Calculations with PBE, performed in Quantum ESPRESSO 7.5, were used to establish at which thickness of a film with (11-20) faces the ionisation energy of Ga2In2AsP3 (R3m) came to 5.469 eV within a tolerance of 0.020 eV. No settings other than 4.1, 6.1, 8.2 and 10.2 Å could be used for the runs.

A first calculation was carried out at 6.1 Å and gave 5.221 eV. The value was below the target. To establish the direction of change, a second run was made at 10.2 Å, and it gave 5.103 eV.

The change had been in the wrong direction, so a run at 4.1 Å, on the other side, followed and gave 5.456 eV. The value was within the tolerance, so the search concluded after three runs.